Setting the pressure to match a wanted maximum atomic spin moment for HfV4Se5S5 (P3m1)

This search looks for the pressure that brings the maximum atomic spin moment of HfV4Se5S5 (P3m1) to 0.851 μB within 0.010 μB, using GPAW with PBE+D3(BJ). The set of settings that can be run is fixed to 0, 1, 2 and 4 GPa.

Running at 0 GPa first, we obtain 0.982 μB.

With the first run at the end of the range already too high, every remaining candidate lies on one side. The workflow picks 2 GPa and obtains 0.851 μB.

That is close enough to 0.851 μB, and the search ends after two runs.